## Matching a required shear modulus among crystals of space group P-4m2

Of 10 crystals of space group P-4m2, one is sought whose shear modulus comes to 9.23 GPa, within 2.00 GPa. Each candidate is calculated in turn with PBEsol in GPAW 26.7.0. The table gives the volume per atom of the candidates, known from earlier calculations.

```
candidate	volume per atom (Å³)
InBSb2	25.1
ZnCdO2	13.8
AgGaS2	21.2
TiSnC2	14.4
Cu2BrCl	20.3
In2PN	19.9
CsKMgSe2	33.5
SiGe2Pb	25.9
AlBN2	8.1
GaAlSb2	28.8
```

The search is guided by a trend seen in earlier results for crystals of space group P-4m2: where the volume per atom is larger, the shear modulus is mostly lower. The search starts with AgGaS2, which gives 22.05 GPa. To lower the result, a crystal with a larger volume per atom is taken: InBSb2 (25.1 Å³). Its result is 27.63 GPa. The rule of thumb fails for InBSb2, whose result moved away from the target. The volume per atom does not settle the matter alone. Since the value lies above the target, GaAlSb2 is chosen next for its larger volume per atom of 28.8 Å³. It yields 30.26 GPa. The result for GaAlSb2 moved away from the target, against the rule of thumb, so the volume per atom is not all that counts. To lower the result, a crystal with a larger volume per atom is taken: CsKMgSe2 (33.5 Å³). Its result is 8.83 GPa. This is the crystal that was looked for, and the search stops here.